Which of 9 crystals that contain antimony has a bulk modulus of 126.6 GPa, within 2.0 GPa? We calculate the bulk modulus one candidate at a time with MACE-MPA-0 in MACE 0.3.16. From earlier calculations, the candidates have the following volumes per atom:

| candidate | structure | volume per atom (Å³) |
|---|---|---|
| Y3Sb2S | P-3m1 | 26.960 |
| Mn3Fe3SbP2 | P-6 | 12.458 |
| La3Sb2S | P-3m1 | 31.702 |
| InCu2Au2Sb | I4mm | 18.854 |
| PbBiSbO6 | P312 | 16.086 |
| Al2Ga2Sb3P | Amm2 | 27.339 |
| Al3Sb2As | P3m1 | 27.565 |
| AlSb | NiAs type | 23.676 |
| GaB5Sb3As3 | Cm | 17.512 |

The choice is guided by earlier results for crystals that contain antimony: those with a larger volume per atom mostly have a lower bulk modulus. The calculation begins with InCu2Au2Sb and yields 81.3 GPa. This is too low, so a crystal with a smaller volume per atom follows: Mn3Fe3SbP2 (12.458 Å³), giving 125.8 GPa. With this result, the crystal matching 126.6 GPa is found.